We determine, with GLLB-SC in GPAW 26.7.0, the pressure at which Al3GaSb4 (P-43m) attains a minimum direct gap of 1.080 eV to within 0.007 eV. Before these calculations, each structure was relaxed with PBE. The accessible settings are restricted to 0, 1.5, 3 and 6 GPa.

At 3 GPa, the result is 1.119 eV.

A second point is needed, as the value is too high and its trend unknown. At 6 GPa, it is 1.157 eV.

Linear estimation puts the target at about -0.1 GPa. The nearest setting available is 0 GPa, giving 1.013 eV.

Bracketed by 0 GPa and 3 GPa, the target calls for a run at 1.5 GPa, which yields 1.079 eV.

With this result within tolerance, the search for 1.080 eV ends.

All runs described above are listed below in the order performed.

| pressure (GPa) | minimum direct gap (eV) |
|---|---|
| 3 | 1.119 |
| 6 | 1.157 |
| 0 | 1.013 |
| 1.5 | 1.079 |